Finding the pressure that gives GePb3S4 (P4/mmm) the wanted lattice parameter a

We want to find the pressure at which GePb3S4 (P4/mmm) has a lattice parameter a of 4.133 Å, give or take 0.003 Å. To find it, we run r2SCAN in VASP. The set of possible runs is limited to 0, 1, 2 and 3 GPa.

So first we try 1 GPa. That gives 4.113 Å. The current value is too low. It is known that pressure usually shortens the lattice parameters. Following that, the next setting is 0 GPa, with a result of 4.134 Å. This result is within the tolerance, which ends the search.